Target: a longitudinal speed of sound of 4.33 km/s within 0.07 km/s, among 10 crystals that contain cadmium. Each candidate is calculated in turn with PET-MAD-S 1.6 in UPET 0.3.1.

Each candidate's mean nearest-neighbour distance is already known from earlier calculations:

\begin{tabular}{lrr}
\hline
candidate & structure & mean nearest-neighbour distance (Å) \\
\hline
Mg3Zn6Cd3Se4S8 & Cm & 2.404 \\
Cd2HgTeS2 & P3m1 & 2.599 \\
Mg3Zn6Cd3Se8S4 & Cm & 2.431 \\
MgCdSi2As4 & I-4 & 2.431 \\
CdPbAsP & I2\_12\_12\_1 & 2.607 \\
CdSn2As2 & R-3m & 2.790 \\
CdHg3Te3S & Pmm2 & 2.709 \\
Mg4CdHg5Te10 & C2 & 2.813 \\
CdPbSe2 & R-3m & 2.916 \\
ZnCd3Te2Se2 & Fmm2 & 2.601 \\
\hline
\end{tabular}

Previous results for crystals that contain cadmium mostly pair a larger mean nearest-neighbour distance with a lower longitudinal speed of sound, and candidates are chosen accordingly.

Starting with CdHg3Te3S: longitudinal speed of sound 2.87 km/s. Since the target is undershot, the next candidate is Mg3Zn6Cd3Se4S8, whose mean nearest-neighbour distance is smaller at 2.404 Å, and it returns 4.67 km/s. The result is too high, which points to a larger mean nearest-neighbour distance. The next candidate is therefore Mg3Zn6Cd3Se8S4, with a mean nearest-neighbour distance of 2.431 Å, and it gives 4.35 km/s. This crystal is the one looked for, and the search ends here.